For SnO2 (rutile), the volume per atom is to be brought to 11.85 Å³, within 0.02 Å³, by varying the biaxial strain in the (001) plane. Calculations with LDA in CP2K 2026.2 supply the values. The accessible settings are limited to 0, +0.75, +1.5 and +2.25 %.

A first calculation at 0 % yields 11.72 Å³.

The value so far is too low. Since stretching a crystal usually gives it more volume, the next setting is +0.75 %. It gives 11.84 Å³. The search ends here, after two runs. The result is within the tolerance.